## Searching films that contain antimony for a target electron affinity

Task: among 8 films that contain antimony, find one whose electron affinity is 4.88 eV, within 0.02 eV. Candidates are computed one after another. We use r2SCAN+rVV10 in the unnamed code. The structures used here come from a relaxation with PBEsol.

The table gives the band gap for each candidate. These values come from earlier calculations.

```json
[
  {"candidate": "Ga5Sb3As2(100)", "crystal structure": "–", "film": "8 Å, As at the surface", "band gap (eV)": 1.0},
  {"candidate": "GeSnSb2Te5(010)", "crystal structure": "Cm", "film": "6.1 Å", "band gap (eV)": 0.7},
  {"candidate": "Al2GaSb3(11-20)", "crystal structure": "P3m1", "film": "10.9 Å", "band gap (eV)": 0.7},
  {"candidate": "Al3Ga2Sb5(100)", "crystal structure": "C2", "film": "19.4 Å", "band gap (eV)": 0.6},
  {"candidate": "AlGaInSb2P(110)", "crystal structure": "C222_1", "film": "17.2 Å", "band gap (eV)": 1.0},
  {"candidate": "Ga5Sb3AsP(100)", "crystal structure": "–", "film": "8 Å, P at the surface", "band gap (eV)": 1.0},
  {"candidate": "AlGa4SbAs4(010)", "crystal structure": "Cm", "film": "6.1 Å", "band gap (eV)": 0.3},
  {"candidate": "Ga5Sb3AsN(100)", "crystal structure": "–", "film": "8 Å, N at the surface", "band gap (eV)": 1.0}
]
```

Among films that contain antimony, a larger band gap mostly goes with a smaller electron affinity. Earlier results show this. We use it to pick the next candidate.

First candidate: Al2GaSb3(11-20), with an electron affinity of 4.28 eV.

The value is too low. We choose AlGa4SbAs4(010), whose band gap is smaller, at 0.3 eV. It returns 4.87 eV.

This crystal meets the target of 4.88 eV. The search stops here.